A crystal with a set effective hole mass among crystals that contain sulfur

Looking among 8 crystals that contain sulfur for an effective hole mass of 0.62 mₑ within 0.02 mₑ. Effective hole mass is calculated for one candidate at a time, with PBE+U in VASP.

Minimum direct gap for each candidate, from earlier calculations:

| candidate | structure | minimum direct gap (eV) |
|---|---|---|
| Zn2TeS | R3m | 0.5 |
| InCuSeS | Cc | 0.3 |
| ZnPbSeS | P3m1 | 1.6 |
| MgPb2SeS2 | P3m1 | 0.8 |
| Zn2SeS | P3m1 | 1.7 |
| HgPbS2 | P3m1 | 0.8 |
| Li6ZnS4 | P6_3mc | 3.2 |
| MgPbS2 | P3m1 | 1.8 |

Earlier results for crystals that contain sulfur show that those with a larger minimum direct gap mostly have a larger effective hole mass. This guides the choice. The first candidate, Zn2SeS, gives 0.36 mₑ. The value lies below the target, and a candidate with a larger minimum direct gap is taken: Li6ZnS4 (3.2 eV), which gives 0.73 mₑ. The result is too high, so MgPbS2 follows, its minimum direct gap smaller at 1.8 eV. Result 0.68 mₑ. The search ended without a match after three runs. From the results so far and the search rule, the wanted crystal should have a minimum direct gap between 1.7 eV and 1.8 eV, but no untried candidate falls in that range. The closest result was that of MgPbS2, at 0.68 mₑ.